Screening of crystals of four elements for a target mean nearest-neighbour distance

Among 12 crystals of four elements, we seek a crystal whose mean nearest-neighbour distance equals 2.340 Å to within 0.030 Å. Candidates are calculated one after the other with r2SCAN, using the unnamed code.

The table below gives the known mean atomic mass of every candidate.

| candidate | mean atomic mass (u) |
|---|---|
| CuAuRe2O8 (I-4) | 63 |
| AlGaAg2S4 (I-4) | 55 |
| ZrMnIrSi (F-43m) | 92 |
| ZnSiSbAs (I2_12_12_1) | 73 |
| Na2La2Zr3O10 (I4/mmm) | 45 |
| Li2Sb2Se3S (Pm) | 66 |
| TiTaSi2C4 (P3m1) | 42 |
| In6SbAs4P (Cm) | 95 |
| Al10GaInAs12 (Amm2) | 56 |
| Ca2HfSnO6 (C2/m) | 47 |
| Cd5Hg2Te6Se (Imm2) | 129 |
| MgSiSbAs (P-4) | 62 |

Among crystals of four elements, a higher mean atomic mass has mostly gone with a larger mean nearest-neighbour distance in earlier results, and the choice is made accordingly.

Starting with MgSiSbAs, one obtains 2.514 Å. The result exceeds the target. The next candidate is therefore Ca2HfSnO6, whose mean atomic mass is lower at 47 u. Its result is 2.110 Å. A linear estimate from the last two results puts the target near a mean atomic mass of 56 u. The closest remaining candidate is Al10GaInAs12, with 56 u, which yields 2.460 Å. A straight line through the two latest results reaches the target at a mean atomic mass near 53 u. With 55 u, AlGaAg2S4 is the nearest remaining candidate and gives 2.339 Å. The crystal sought has thereby been found, after four runs in total.